**Identifying a crystal with the target maximum zone-centre phonon frequency without LO shift among crystals that contain antimony**

We search 12 crystals that contain antimony for a maximum zone-centre phonon frequency without LO shift of 163.8 cm⁻¹, within 20.0 cm⁻¹, with one PET-OMat-S calculation in UPET 0.3.1 per candidate.

Known values of mean atomic mass for the candidates are given below.

| candidate | structure | mean atomic mass (u) |
|---|---|---|
| Fe2BiSbO6 | Cm | 53.8 |
| MnSb | NiAs type | 88.3 |
| BaRu2Sb2S | P4/mmm | 102.5 |
| Ga3In2SbAs4 | Cm | 86.0 |
| In2SbP | P3m1 | 95.6 |
| InBSbP | P3m1 | 69.6 |
| Na3SbSe4 | I-43m | 63.3 |
| InBSbAs | R3m | 80.6 |
| Li6SbN | P-6m2 | 22.2 |
| La2NiCuSb4 | P-4m2 | 110.9 |
| MgSiSb2 | P3m1 | 74.0 |
| Ge2BiSb3Te8 | Cm | 124.3 |

Earlier results for crystals that contain antimony show that those with a higher mean atomic mass mostly have a lower maximum zone-centre phonon frequency without LO shift, which guides the choice. We start with BaRu2Sb2S, whose maximum zone-centre phonon frequency without LO shift comes out as 266.9 cm⁻¹. Being too high, the result calls for a higher mean atomic mass. La2NiCuSb4, with 110.9 u, gives 182.8 cm⁻¹. La2NiCuSb4 gives 182.8 cm⁻¹, which meets the target of 163.8 cm⁻¹ after two runs.